Goal: find which of 12 crystals that contain niobium has a formation energy of -0.3894 eV/atom, within 0.0400 eV/atom. The formation energy is calculated for one candidate at a time with PET-MAD-S 1.6 in UPET.

Mean nearest-neighbour distance of each candidate, from earlier calculations:

| candidate | structure | mean nearest-neighbour distance (Å) |
|---|---|---|
| TaNb3C4 | Pm-3m | 2.243 |
| ZrTa3Nb2Sn2 | Pmm2 | 2.734 |
| TiNbSi2 | R-3m | 2.533 |
| Nb2Mo2Si7Ge | P4mm | 2.600 |
| Nb2S5 | Cmmm | 2.380 |
| NbMo3 | P4/mmm | 2.762 |
| Nb2W2CN | P4mm | 2.148 |
| TaNbMo3 | Cm | 2.748 |
| Hf2NbCN2 | Imm2 | 2.238 |
| K6NbPSe8 | R3 | 2.679 |
| NbW2MoSi6Ge2 | Pm | 2.615 |
| TiNb4C2N3 | R3m | 2.186 |

For crystals that contain niobium, earlier calculations found a higher formation energy mostly where the mean nearest-neighbour distance is larger. The next candidate is picked on that basis.

Starting with TaNb3C4: -0.7044 eV/atom.

To raise the result, the next crystal has a larger mean nearest-neighbour distance: TiNbSi2, at 2.533 Å. Its calculation gives -0.3918 eV/atom.

Found after two runs: this crystal is within the tolerance of the target value.